For BN (P6_3/mmc), the strain along [1-100] under uniaxial stress that gives a density of 2.267 g/cm³ within 0.005 g/cm³ is determined with r2SCAN+rVV10, using VASP. Only the settings -1.5, 0, +1.5 and +3 % are available for runs.

A value of 2.329 g/cm³ results from the initial run at 0 %. The value obtained so far is too high. Since stretching a crystal usually lowers its density, +3 % was run next, and 2.268 g/cm³ was obtained. The target of 2.267 g/cm³ is thereby met within the tolerance. No further runs are needed.